## The hunt for a set band gap among crystals of three elements

There are 13 crystals of three elements to choose from, and the target is a band gap of 5.432 eV, within 0.200 eV. Each candidate gets its own PBE0 calculation in PySCF 2.15.1. The atoms sit where a prior relaxation with PBEsol placed them.

Known values of mean atomic mass for all candidates are collected below.

```
candidate        mean atomic mass (u)
YInN2 (P3m1)                    57.94
SiGeO4 (Cmmm)                   27.45
AlCuTe2 (P3m1)                  86.43
Ca2AsI (P3m1)                   70.49
Ga2BiAs (P-4m2)                105.84
NbGaC2 (P6_3mc)                 46.66
Al2InAs3 (P3m1)                 65.59
HfSiO4 (Cmmm)                   45.10
SnTeO4 (Cmmm)                   51.72
Sr3PbO (Pm-3m)                  97.21
InAlSb2 (P-4m2)                 96.33
K2ICl (P4/mmm)                  60.14
GaAlSb2 (P3m1)                  85.06
```

A useful pattern holds for crystals of three elements in earlier results: a higher mean atomic mass mostly comes with a smaller band gap.

The first candidate is Sr3PbO, and its band gap comes out as 0.000 eV.

Since the value is below the target, SiGeO4 follows, its mean atomic mass of 27.45 u being lower. It returns 5.547 eV.

That matches the target of 5.432 eV, so this crystal is the one sought.